## Finding the biaxial strain in the (0001) plane that gives AlAs (wurtzite) the wanted volume per atom

Using SevenNet-0 in SevenNet 0.13.0, I search for the biaxial strain in the (0001) plane at which the volume per atom of AlAs (wurtzite) equals 24.55 Å³, within 0.10 Å³. For this question, I am limited to -3, -1.5, 0, +1.5 and +3 %.

At 0 % the calculation gives 23.58 Å³. My result is too low at this point. Since stretching a crystal usually gives it more volume, the next setting should be +1.5 %. It gives 24.08 Å³.

Fitting a straight line through the two latest runs, I estimate +2.9 %. At +3 %, the closest setting available, the value is 24.58 Å³. That is close enough to the target of 24.55 Å³, and I stop after three runs.